The aim here is to find the strain along [0001] under uniaxial stress for which LuSc3Al2Ga2O12 (R3) has a density of 5.328 g/cm³, within 0.006 g/cm³, using SevenNet-0 calculations in SevenNet. Runs are limited to -1.2, 0, +1.2 and +2.4 %, and no intermediate settings are available.

The first run, at 0 %, gives 5.406 g/cm³.

So far the value is too high. It is known that stretching a crystal usually lowers its density. The search therefore moves to +2.4 %, which gives 5.331 g/cm³. With this, the target of 5.328 g/cm³ is met within the tolerance, and the search stops here.